We look for the pressure that brings the shortest interatomic distance of PtSb2 (Pa-3) to 2.631 Å within 0.004 Å, calculating with PBEsol in the unnamed plane-wave code. Within this protocol, a run can be made at each of -2, -1, 0, 0.3, 0.7, 1.5, 3, 5, 7.5 and 10 GPa, and at no setting outside this list.

At 0 GPa, the starting point, the calculation gives 2.679 Å. Because pressure usually brings the atoms closer together, a result that is too high tells us which side to search next. The protocol takes 5 GPa and obtains 2.645 Å. A linear estimate from the last two points puts the target near 7.06 GPa, so the run is made at 7.5 GPa, the closest setting available, and gives 2.630 Å. The result lies close enough to the target of 2.631 Å, and the search stops after three runs.